Which of 11 crystals that contain rhenium has a formation energy of -0.876 eV/atom, within 0.030 eV/atom? To answer this, the formation energy is computed with rev-vdW-DF2, using Quantum ESPRESSO, for one candidate at a time. The following table summarizes the mean nearest-neighbour distance of the candidates, as obtained in earlier calculations.

```
candidate,mean nearest-neighbour distance (Å)
ReW2MoS8 (P-6m2),2.412
Re2W2Te7Se (Pm),2.683
TiReS4 (P-6m2),2.413
ReTe2 (Pa-3),2.701
ReSeS (P-3m1),2.438
ReSnSe2S2 (P3m1),2.556
NbReSe2S2 (P-6m2),2.497
V2ReWS8 (Pmm2),2.359
ReTeS (P6_3mc),2.511
ReW2MoS8 (Pmm2),2.405
ReTeS (P-6m2),2.569
```

The choice is guided by earlier results for crystals that contain rhenium, in which a larger mean nearest-neighbour distance was mostly accompanied by a higher formation energy.

1. For the first candidate, V2ReWS8, the calculated formation energy is -0.975 eV/atom.
2. This is too low, so the next candidate should have a larger mean nearest-neighbour distance: ReW2MoS8 (Pmm2), with 2.405 Å. It gives -0.854 eV/atom.

This is close enough to the target of -0.876 eV/atom, and the search among the crystals ends here.